At which biaxial strain in the (001) plane does the band gap of Y2AlGa2InN6 (P1) reach 2.200 eV, to within 0.010 eV? Calculations with PBE in CP2K 2026.2 are used to find out. A run may be requested at -0.8, 0, +0.8 and +1.6 %, but not at any other setting.

The search starts at 0 %. The result there is 2.132 eV. The result falls short of the target, but it does not tell us which way to go. A second run at +0.8 % gives 2.058 eV. A straight line through the last two runs reaches the target at about −0.74 %. The nearest available setting is −0.8 %, which gives 2.197 eV. The value lies inside the tolerance, so the search finishes with three runs.

The table below lists every run described above, in the order in which it was carried out.

| strain (%) | band gap (eV) |
|---|---|
| 0 | 2.132 |
| 0.8 | 2.058 |
| −0.8 | 2.197 |